The task is to find the biaxial strain in the (10-10) plane at which Ba2PCl (R-3m) has a minimum direct gap of 1.175 eV, to within 0.004 eV. The minimum direct gap is calculated with BLYP in Quantum ESPRESSO 7.5. The geometry of each crystal was taken from a previous relaxation with PBEsol. Calculations can only be carried out at the following settings: -1.5, 0, +1.5 and +3 %.

A first run is made at 0 %, and it gives 1.158 eV.

This is too low, and a single run does not show which way to go, so a second run is made at +1.5 %. It gives 1.173 eV.

Since this value lies within the tolerance, no further run is needed.